Matching a wanted bulk modulus within a set of crystals that contain hafnium

The search covered 13 crystals that contain hafnium, and the aim was a bulk modulus of 119.90 GPa, within 6.00 GPa. The bulk modulus was obtained for each candidate in turn with SevenNet-0 in SevenNet.

Previous calculations supplied the volume per atom of all candidates, which are set out in the following table.

\begin{tabular}{lrr}
\hline
candidate & structure & volume per atom (Å³) \\
\hline
Ba2HfTiO6 & P4/mmm & 13.98 \\
Hf2TiNbO8 & Pmmm & 12.11 \\
HfCdSi2O7 & C2 & 12.56 \\
Hf3AlC & Pm-3m & 18.07 \\
Zr4HfC2O3 & R-3m & 12.66 \\
HfTiTaCo9 & P4mm & 12.17 \\
Na5Li3HfO6 & R3 & 12.23 \\
HfTi3NbN5 & R3m & 10.33 \\
Hf2NiPtGe2 & R3m & 18.15 \\
Hf2NbCN2 & P-3m1 & 11.78 \\
Hf5GeN8 & Pm & 15.32 \\
HfSiGePbO8 & P-1 & 11.11 \\
HfTiCN & P4/mmm & 11.10 \\
\hline
\end{tabular}

Earlier results for crystals that contain hafnium had shown that those with a larger volume per atom mostly had a lower bulk modulus, and this guided the choice. For HfTiTaCo9, the first candidate, the bulk modulus was 179.01 GPa. Too high a value led to Ba2HfTiO6, whose volume per atom of 13.98 Å³ was larger. The calculation gave 161.72 GPa. This was too high, so a crystal with a larger volume per atom was taken next: Hf5GeN8, whose volume per atom was 15.32 Å³. It gave 120.14 GPa. This crystal was therefore the one sought, and the search ended after three runs.